**Crystals that contain hafnium: a search on mean nearest-neighbour distance**

This page tracks a search among 9 crystals that contain hafnium. The goal is a mean nearest-neighbour distance of 2.11 Å, give or take 0.01 Å. Candidates are calculated one by one with PBE in Quantum ESPRESSO. For all candidates, the mean atomic mass is known in advance:

| candidate | mean atomic mass (u) |
|---|---|
| Zr3Hf2TaN6 (P3m1) | 74.64 |
| Ba2Hf4SnPbO12 (Pmm2) | 75.33 |
| HfMoPb3O7 (I4mm) | 84.00 |
| HfSi3O8 (P2) | 32.56 |
| HfVN2 (P3m1) | 64.36 |
| Hf2Al3C4 (P6_3/mmc) | 54.00 |
| Zr2HfGeO8 (P-42m) | 46.80 |
| ZrHf2N2 (R3m) | 95.24 |
| Zr3Hf2NbN6 (P3m1) | 67.30 |

In earlier results for crystals that contain hafnium, candidates whose mean atomic mass is higher mostly have a mean nearest-neighbour distance that is larger. We rely on this when choosing. Candidate 1 is Zr2HfGeO8. It gives 1.98 Å. The value falls short. HfVN2 has a higher mean atomic mass, namely 64.36 u. We calculate it and get 2.15 Å. A straight line through the last two results puts the target at a mean atomic mass of about 60.23 u. Of the remaining candidates, Hf2Al3C4 comes nearest (54.00 u). It gives 2.11 Å. This is the crystal the search was after. It took three runs to find it.